Finding the pressure that gives Rb2SnBr6 (Fm-3m) a chosen minimum direct gap

Our goal: tune the pressure until the minimum direct gap of Rb2SnBr6 (Fm-3m) comes to 0.95 eV, to within 0.02 eV. Each run is a PBEsol calculation done in FLEUR MaX-R8.1. The settings we can run are 0, 1, 2, 3 and 4 GPa, and those are the only ones available to us.

First we try 0 GPa. The result is 1.12 eV. Since the first run sat at one end of the range and its value was already too high, there is only one direction left to go. So we move to 1 GPa, which gives 0.94 eV. That is within the tolerance of the target, so the search ends here. If we interpolate between the runs, we would hit exactly 0.95 eV at about 0.94 GPa.